Adjustment of biaxial strain in the (0001) plane to reach a set volume per atom for Zn2CdHgS4 (P3m1)

The question was at which biaxial strain in the (0001) plane the volume per atom of Zn2CdHgS4 (P3m1) would be 22.35 Å³, with a tolerance of 0.04 Å³. It was answered by runs with PBEsol+D3(BJ) in SIESTA. Calculations could be carried out only at 0, +1, +2 and +3 %.

The first run, at 0 %, gave 21.85 Å³.

+1 % was tried next and gave 22.10 Å³. It had been chosen because the value was too low and because stretching a crystal usually gives it more volume.

The straight line through the two most recent results crossed the target near +2.0 %. At +2 %, the nearest available setting, the result was 22.36 Å³.

The target of 22.35 Å³ was thereby met within the tolerance, and the search ended after three runs.